The aim here is to find the share of Zn replaced by Mg that gives Zn4SeS3 (Pmm2) a mean nearest-neighbour distance of 2.37 Å within 0.01 Å. All calculations were done with PBEsol in GPAW 26.7.0. Only 0, 25, 50 and 75 % can be used as settings.

Starting at 75 %, I obtain 2.41 Å. First run: an extreme setting, and the value is too high. There is nothing further out in that direction, so the search moves the other way. 50 % gives 2.38 Å. The value is within the tolerance, so the search was complete after two runs.